Finding the biaxial strain in the (0001) plane that gives Ge2As2Te5 (P-3m1) a wanted in-plane stress

Here we search for the biaxial strain in the (0001) plane that gives Ge2As2Te5 (P-3m1) an in-plane stress of 0.79 GPa, within 0.20 GPa, using rev-vdW-DF2 in VASP. Only the settings -2, -1, +1 and +2 % are available for runs.

A first run at −1 % gives −0.90 GPa. The value is too low. Since more stretching needs more tensile stress, the next setting to try is +2 %, which gives 1.59 GPa. A straight line through the last two runs reaches the target at about +1.0 %. The nearest available setting is +1 %, which gives 0.83 GPa. This is within the tolerance, so the search stops here.